**Finding the pressure that gives AgBr (rock salt) the wanted lattice parameter a**

At which pressure does AgBr (rock salt) have a lattice parameter a of 5.692 Å? We accept a deviation of 0.008 Å. The calculations use GFN1-xTB in tblite. Pick the setting from this list: 0, 1.5, 3 and 6 GPa. Other values cannot be run.

The search starts at 3 GPa, with a result of 5.764 Å.

The value so far is too high. Since pressure usually shortens the lattice parameters, we move to 6 GPa. It gives 5.688 Å. The result is within the tolerance. The search is done.